Here I look among 10 crystals with the rock-salt structure for one with a lattice parameter a of 5.97 Å within 0.06 Å, calculating each candidate in turn with r2SCAN+SOC in VASP.

Known in advance is the mean atomic mass of each candidate, as follows.

| candidate | mean atomic mass (u) |
|---|---|
| YSb | 105.3 |
| LiI | 66.9 |
| LiF | 13.0 |
| InN | 64.4 |
| LiBr | 43.4 |
| LiCl | 21.2 |
| SnSe | 98.8 |
| AgBr | 93.9 |
| ZrN | 52.6 |
| YBi | 148.9 |

I choose using a trend from earlier results for crystals with the rock-salt structure: where the mean atomic mass is higher, the lattice parameter a is mostly larger as well.

I begin with LiBr and get a lattice parameter a of 5.48 Å. The value is too low, so the next candidate is LiI, with a higher mean atomic mass of 66.9 u. It yields 6.02 Å. This crystal meets the requirement, and the search ends.